**Finding the biaxial strain in the (001) plane that gives Si7C (P-43m) a chosen volume per atom**

Using PBEsol in ABINIT, we look for the biaxial strain in the (001) plane that gives Si7C (P-43m) a volume per atom of 16.821 Å³, within 0.050 Å³. Calculations are available only at the following settings: -4.5, -3, -1.5 and 0 %.

We begin at 0 % and obtain 17.162 Å³.

It helps here to recall that stretching a crystal usually gives it more volume. The value obtained so far is too high, so the next run uses -1.5 %, on the side this indicates, and yields 16.854 Å³. With this result inside the tolerance, the search is complete. It took two runs.